**Among crystals of space group Pmm2, one crystal with the wanted volume per atom**

Which of 16 crystals of space group Pmm2 has a volume per atom of 26.04 Å³, within 0.70 Å³? The volume per atom is calculated with r2SCAN+D3(BJ)-ATM in the unnamed plane-wave code, one candidate at a time.

As a guide, the following table gives the mean atomic mass of each crystal, already known.

| candidate | mean atomic mass (u) |
|---|---|
| ScAlIn2N4 | 45 |
| Hg4Te3S | 152 |
| Sr2TiSnO6 | 44 |
| Ba2ZrTiO6 | 51 |
| CuIrMo2 | 112 |
| Zn2Hg2Te3S | 118 |
| ZnCdTeSe | 96 |
| Sc3InN4 | 38 |
| In4SbAsP2 | 90 |
| Zn4Te3S | 85 |
| TaWMo2As4 | 107 |
| ZnSn3O4 | 61 |
| GaIn3Sb3P | 101 |
| TaWMo2P4 | 85 |
| SiSn | 73 |
| Nb2CuIr | 110 |

Among crystals of space group Pmm2, previous calculations indicate that a higher mean atomic mass usually goes with a larger volume per atom. This trend informs which candidate to examine next.

Beginning with In4SbAsP2, the volume per atom is found to be 28.27 Å³.

The result exceeds the target, and the search turns to a lower mean atomic mass. The choice is Zn4Te3S, at 85 u, which yields 25.75 Å³.

With this value close to 26.04 Å³, the search has found its crystal after two runs.